**Matching a target band gap within crystals that contain zinc**

The aim is to find which of 15 crystals that contain zinc has a band gap of 2.30 eV within 0.09 eV. Calculations with r2SCAN in VASP 6.6.1 treat the candidates one after the other. We list the formation energy of all candidates, taken from earlier calculations, in the table below.

```json
[
  {"candidate": "ZnCd2HgSe4", "structure": "P3m1", "formation energy (eV/atom)": -0.62},
  {"candidate": "Mg4ZnCdTe6", "structure": "Cm", "formation energy (eV/atom)": -0.88},
  {"candidate": "ZnGeO3", "structure": "Amm2", "formation energy (eV/atom)": -1.71},
  {"candidate": "CsZnH3", "structure": "cubic perovskite", "formation energy (eV/atom)": 0.01},
  {"candidate": "Zn2GaAgS4", "structure": "Ama2", "formation energy (eV/atom)": -0.76},
  {"candidate": "Zn2CdO3", "structure": "R3", "formation energy (eV/atom)": -1.47},
  {"candidate": "Zn4Te3Se", "structure": "I-42m", "formation energy (eV/atom)": -0.63},
  {"candidate": "MgZn2Se3", "structure": "Imm2", "formation energy (eV/atom)": -1.04},
  {"candidate": "ZnPb2Te2Se", "structure": "I4mm", "formation energy (eV/atom)": -0.41},
  {"candidate": "MgZn2Te3", "structure": "Imm2", "formation energy (eV/atom)": -0.72},
  {"candidate": "ZnPb3SeS3", "structure": "Pm", "formation energy (eV/atom)": -0.58},
  {"candidate": "Zn2Sn2TeSe3", "structure": "P4/mmm", "formation energy (eV/atom)": -0.33},
  {"candidate": "ZnSnAsP", "structure": "R3m", "formation energy (eV/atom)": -0.23},
  {"candidate": "Zn6Te5S", "structure": "P31m", "formation energy (eV/atom)": -0.61},
  {"candidate": "Zn2PbTe2Se", "structure": "Imm2", "formation energy (eV/atom)": -0.48}
]
```

The choice of candidates follows a trend seen in earlier results for crystals that contain zinc. In these, a higher formation energy usually comes with a smaller band gap.

For CsZnH3, the first candidate, the calculation gives 0.00 eV. To bring the value up, we move to MgZn2Se3, which has a lower formation energy (−1.04 eV/atom). Its result is 2.30 eV. This crystal is therefore the one we look for, and the search ends.